## Finding a match in mean nearest-neighbour distance among crystals that contain nitrogen

The goal is to find, among 11 crystals that contain nitrogen, a crystal whose mean nearest-neighbour distance is 2.136 Å to within 0.020 Å. The mean nearest-neighbour distance was computed with rev-vdW-DF2 in CP2K, candidate by candidate.

For each candidate, the mean atomic mass is already available:

| candidate | mean atomic mass (u) |
|---|---|
| Al2B2SbN3 (P-6m2) | 29.92 |
| Ta2Nb2WMoC3N3 (Cm) | 75.46 |
| TaNbN (P4/nmm) | 95.95 |
| ScGaN2 (P3m1) | 35.67 |
| SiGe5N8 (I-4) | 35.95 |
| AlBN2 (P-62m) | 16.45 |
| YGa2N3 (Immm) | 45.06 |
| ScInN2 (I-42d) | 46.95 |
| B2PN (P3m1) | 16.65 |
| Al2BAsN2 (I-4m2) | 27.95 |
| TaNF (P3m1) | 71.32 |

Looking at earlier results for crystals that contain nitrogen, those with a higher mean atomic mass tend to have a larger mean nearest-neighbour distance. I used that to pick candidates.

The first candidate is Al2BAsN2, and its mean nearest-neighbour distance comes out at 1.918 Å.

That's below the target. Next is ScInN2, whose mean atomic mass is higher at 46.95 u, and it gives 2.126 Å.

It's within the tolerance, so this is the one. Total: two runs.